Calculations with PBE in VASP 6.6.1 were used to determine the pressure for which In2AsP (P-4m2) reaches a maximum zone-centre phonon frequency without LO shift of 295 cm⁻¹, within 2 cm⁻¹. The available runs are restricted to 0, 1, 2 and 4 GPa, and intermediate settings were not computed.

A first calculation at 0 GPa yields 277 cm⁻¹. With the first run at an extreme setting giving too low a value, there was only one way to go, and 2 GPa was run next, giving 296 cm⁻¹. This lies within the tolerance around the target of 295 cm⁻¹, so the search ends after two runs.